The question considered here is which of 11 crystals of space group Pm reaches an effective hole mass of 0.57 mₑ to within 0.06 mₑ. Calculations in VASP 6.6.1 with rev-vdW-DF2 address it, candidate by candidate.

The following table lists the band gap of the candidates, taken from earlier calculations.

```
candidate   band gap (eV)
In2Sb2SeS             0.8
WMo3Te5Se3            0.8
Ga4In4Se7S            0.4
Ge4SeS3               1.0
Mg2CdSnO4             0.6
B2PN                  1.5
WSiSb2O8              2.0
WSiAs2O8              2.1
WSiP2O8               1.0
Mo4Se7S               0.8
Ge4Te3Se              0.3
```

Among crystals of space group Pm, a larger band gap has generally been found to accompany a larger effective hole mass in earlier results. The selection of candidates is guided accordingly.

The first candidate is Mo4Se7S, with an effective hole mass of 0.98 mₑ.

To lower the result, a candidate with a smaller band gap is selected, namely Ga4In4Se7S (0.4 eV). It yields 0.13 mₑ.

The straight line defined by the last two results reaches the target at a band gap of approximately 0.6 eV. The next calculation is therefore made for Mg2CdSnO4, whose band gap of 0.6 eV is closest, and gives 0.55 mₑ.

As this value is within the tolerance of the target, the search is concluded, and this crystal is the one sought.